The question here is which pressure brings the volume per atom of Zn4CdTe5 (I-4m2) to 28.075 Å³, with a tolerance of 0.100 Å³. The runs were done with PBEsol in VASP. Runs are possible only at the following settings: 0, 2, 4 and 6 GPa.

Our first run is at 0 GPa. It yields 29.129 Å³. The value so far is too high. Since pressure lowers the volume per atom, the next run uses 2 GPa, which gives 28.050 Å³.

That is close enough to the target of 28.075 Å³, and the search stops. By interpolation, the setting for exactly 28.075 Å³ is about 1.95 GPa.